This search looked for a crystal among 13 crystals that contain platinum whose mean nearest-neighbour distance came to 2.87 Å within 0.02 Å, calculating each candidate in turn with PBE in CP2K 2026.2.

Each candidate was listed with its mean atomic mass, which was known beforehand.

| candidate | mean atomic mass (u) |
|---|---|
| Lu3PdPt2Bi3 (Imm2) | 183 |
| CoPtSi2Ge2 (R-3m) | 76 |
| CuPt (R-3m) | 129 |
| PdPtSiGe (Pmn2_1) | 101 |
| Al3NiPt (P3m1) | 67 |
| NiPtRu6Si4 (Pm) | 81 |
| PtIrSiGe (Pmn2_1) | 122 |
| SrCaPt10 (P6/mmm) | 173 |
| ZrPtSi2 (Pmc2_1) | 86 |
| CoPt2Si6 (Immm) | 69 |
| CoPtSi4 (P4/mmm) | 61 |
| AgPt (P4/mmm) | 151 |
| PtO2 (P4_2/mnm) | 76 |

Among crystals that contain platinum, a higher mean atomic mass had mostly gone with a larger mean nearest-neighbour distance in earlier results, and the candidates were chosen accordingly.

The search started with CuPt, for which the result was 2.68 Å. The value lay below the target. SrCaPt10, with a higher mean atomic mass of 173 u, was calculated next and gave 2.78 Å. The result fell short of the target, and Lu3PdPt2Bi3, whose mean atomic mass was 183 u, was chosen for its higher mean atomic mass. It gave 2.88 Å. This was the crystal that had been looked for, and the search ended.